Matching a desired formation energy within crystals of space group Imm2

A crystal with a formation energy of -2.589 eV/atom, within 0.080 eV/atom, is sought among 14 crystals of space group Imm2. One candidate at a time is calculated with PBE in GPAW. The table gives the known mean atomic mass for every candidate.

| candidate | mean atomic mass (u) |
|---|---|
| CsAlBrF2 | 56 |
| SnPb4SeS4 | 115 |
| MnCrS2 | 43 |
| Ga3As2P | 65 |
| Mg4CdTe4S | 75 |
| Ta2V2Si7Ge | 61 |
| AlGa2As2P | 58 |
| CsInBrF2 | 73 |
| CsGaBrF2 | 64 |
| Ti2NbSnO8 | 36 |
| Hf3Si3N8 | 52 |
| Ga3In2As5 | 81 |
| TaNbBiAs | 139 |
| Mg3ZnCoO5 | 28 |

Among crystals of space group Imm2, a higher mean atomic mass mostly goes with a higher formation energy. This is known from earlier results. We use it to choose the next candidate.

The first candidate is Ta2V2Si7Ge, with a formation energy of -0.336 eV/atom. This result is too high, so the next candidate should have a lower mean atomic mass. It is Ti2NbSnO8, with a mean atomic mass of 36 u, and gives -2.538 eV/atom. The result agrees with the target of -2.589 eV/atom within the tolerance. This crystal is the one looked for.